# Which of the crystals that contain palladium has the wanted volume per atom

The task is to find, among 14 crystals that contain palladium, one with a volume per atom of 12.60 Å³, give or take 0.50 Å³. Each candidate is calculated in turn with PBEsol in VASP. Each candidate comes with a known mean atomic mass:

```
candidate         structure  mean atomic mass (u)
TiV3Co2Pd2Si4            Pm                    54
PdPt3Te8                R-3                   143
Ni5Pd                  P2/m                    67
MnFeNi3Pd3             P4mm                    76
PdSe               wurtzite                    93
PdPtTe2                Pmmm                   139
Zr4PdPt3Ge4           P-43m                   112
CoPd2Si6             I4/mmm                    49
Au3Pd2                 C2/m                   161
CuAu3Pd2Si3Sb            Pm                   107
LuPd2Pb             Heusler                   149
PdPtSi                I-4m2                   110
MnFe6Pd              P4/mmm                    62
YPdBi          half-Heusler                   135
```

For crystals that contain palladium, the mean atomic mass and the volume per atom tend to rise together. Earlier results show that a higher mean atomic mass mostly means a larger volume per atom. The search follows that hint. First up is MnFe6Pd, with a result of 11.65 Å³. The result falls short. We turn to a crystal with a higher mean atomic mass: Ni5Pd, at 67 u. Its result is 11.18 Å³. The result for Ni5Pd moved away from the target, against the rule of thumb. So the mean atomic mass is not all that counts. The search goes on. Because the result lies below the target, the choice falls on a crystal with a higher mean atomic mass, namely MnFeNi3Pd3 (76 u). The calculated value is 12.50 Å³. That result is close enough to the target of 12.60 Å³. The search ends with this crystal.